### Finding the biaxial strain in the (001) plane that gives AlMo4S8 (F-43m) a chosen strain normal to the plane

For AlMo4S8 (F-43m), what biaxial strain in the (001) plane gives a strain normal to the plane of 0.707 % within 0.100 %? Calculations with PBEsol, done in GPAW, will tell us. Keep in mind that the search is limited to the settings -1.5, -0.75, +0.75 and +1.5 %, because runs can only be carried out at these.

The first run, at +0.75 %, gives -0.704 %. The result so far is too low. Since a crystal that is stretched in a plane usually gets thinner across it, the next setting should lie on the side that corrects this, so we ran -0.75 %, which gave 0.688 %. The value is within the tolerance, which completes the search after two runs.